The goal is a band gap of 0.8 eV, within 0.1 eV, among 9 crystals of space group P-43m. Each candidate is calculated in turn, using vdW-DF-cx in SIESTA 5.4.2. Earlier calculations give the formation energy of each candidate, listed below.

\begin{tabular}{lr}
\hline
candidate & formation energy (eV/atom) \\
\hline
Zn4Te3Se & -0.368 \\
InB3N4 & -0.560 \\
InB3Sb4 & 0.514 \\
Cd4Te3Se & -0.303 \\
Cd4TeSe3 & -0.432 \\
LiAlF4 & -3.295 \\
CuAg3Br4 & -0.411 \\
Zn4TeSe3 & -0.526 \\
Cu3AgBr4 & -0.374 \\
\hline
\end{tabular}

For crystals of space group P-43m, earlier results mostly pair a higher formation energy with a smaller band gap. Candidates are picked with this in mind. A first run on LiAlF4 yields 7.0 eV. Above target, so we choose a higher formation energy. Cu3AgBr4 (-0.374 eV/atom) gives 0.8 eV. With this result, the crystal that was looked for is found after two runs.